Search over strain along [110] under uniaxial stress for a wanted volume per atom of SrCoNO2 (P4/mmm)

Calculations with PBEsol in VASP determine the strain along [110] under uniaxial stress that brings the volume per atom of SrCoNO2 (P4/mmm) to 11.12 Å³ within 0.01 Å³. The available settings are limited to 0, +0.8, +1.6 and +2.4 %.

First run at 0 % gives 10.96 Å³. It is known that stretching a crystal usually gives it more volume. With the value too low, this favours +1.6 %, which gives 11.07 Å³. By a straight line through the last two runs, the target lies at about +2.33 %. Run at +2.4 %, the nearest available: 11.12 Å³. That matches 11.12 Å³ within tolerance, and the search stops here, after three runs.